The question is which of 12 crystals that contain platinum has a volume per atom of 24.8 Å³, within 0.2 Å³. I calculate the volume per atom with rev-vdW-DF2 in VASP 6.6.1, one candidate at a time. The table below lists the mean atomic mass of each candidate, which is already known.

```
candidate	mean atomic mass (u)
CrPt3Se8 (P2/m)	105.75
TaPtTe2Se2 (P3m1)	131.53
PtMoS4 (P-3m1)	69.88
PtSnTe4 (P2/m)	137.36
Zr2PtS6 (P-31m)	63.32
HfPt2SnS8 (P2/m)	78.65
PtSnS4 (P2/m)	73.67
Pt2Te2SeS (Pm)	126.07
PdPtTeSe3 (Pc)	111.00
Pt3SnS8 (C2/m)	80.04
TaPt2Se6 (C2/m)	116.10
TaPtTe2S2 (P2/m)	115.89
```

I let earlier results for crystals that contain platinum guide the choice. In those, the volume per atom is mostly larger where the mean atomic mass is higher. I start with PtSnTe4, which gives 27.9 Å³. That is too high, so I take a crystal with a lower mean atomic mass next: CrPt3Se8, whose mean atomic mass is 105.75 u. It gives 20.5 Å³. A straight line through the last two results puts the target at a mean atomic mass of about 124.12 u. Of the crystals left, Pt2Te2SeS comes nearest (126.07 u), and it gives 21.8 Å³. The value is too low. Next is TaPtTe2Se2, with a higher mean atomic mass of 131.53 u, and it gives 24.9 Å³. This lies within the tolerance, so the search ends with this crystal after four runs.